Searching among crystals of three elements for a given mean nearest-neighbour distance

The question is which of 13 crystals of three elements reaches a mean nearest-neighbour distance of 2.517 Å, within 0.040 Å. We answer it by calculating one candidate after the other with SCAN in VASP 6.6.1.

Before any calculation, we already know the mean atomic mass of each candidate, as listed below.

| candidate | mean atomic mass (u) |
|---|---|
| GaIn2Sb3 (I-4m2) | 110.77 |
| MgSb2O6 (P-42_1m) | 40.42 |
| TaVC2 (P4/mmm) | 63.98 |
| MgGa2O4 (spinel) | 32.54 |
| Si4SnC5 (P3m1) | 29.11 |
| CsClO3 (R3m) | 43.27 |
| CsHgBr3 (cubic perovskite) | 114.64 |
| TlCu2Te2 (I4/mmm) | 117.33 |
| LiNbO3 (P4mm) | 29.57 |
| AlInAs2 (R3m) | 72.91 |
| InAsS2 (P-6m2) | 63.47 |
| HfSiC2 (P3m1) | 57.65 |
| Li2MgPb (Heusler) | 61.35 |

To choose the next candidate, we use a trend seen in earlier results for crystals of three elements: where the mean atomic mass is higher, the mean nearest-neighbour distance is mostly larger as well.

1. Starting with CsClO3, we obtain 1.828 Å.
2. Since we are below the target, we choose a crystal with a higher mean atomic mass. GaIn2Sb3, at 110.77 u, gives 2.750 Å.
3. Too high, then, and so the next candidate should have a lower mean atomic mass. We take TaVC2 (63.98 u) and find 2.154 Å.
4. This is too low, so we turn to a crystal with a higher mean atomic mass: AlInAs2, whose mean atomic mass is 72.91 u. It gives 2.496 Å.

This crystal meets the requirement, which completes the search.